# Which biaxial strain in the (0001) plane gives HfCu2P2 (P-3m1) the density we want

What biaxial strain in the (0001) plane puts the density of HfCu2P2 (P-3m1) at 8.274 g/cm³? Within 0.008 g/cm³ is good enough. We try settings one by one with TM in VASP. We can't pick any setting we like. We can run at -1.5, -1, -0.5 and 0 %, and only there.

At −1 %, the result is 8.338 g/cm³. That's our starting point. Our value is too high. Because stretching a crystal usually lowers its density, the next step is 0 %. It gives 8.249 g/cm³. Draw a straight line through the last two runs. It hits the target at about −0.28 %. The nearest setting we can use is −0.5 %. There we get 8.291 g/cm³. −0.5 % and 0 % are neighbours. The target of 8.274 g/cm³ lies between their results. Neither result is within the tolerance, though. The closest is −0.5 %, with 8.291 g/cm³. A straight line between the two reaches 8.274 g/cm³ at about −0.30 %.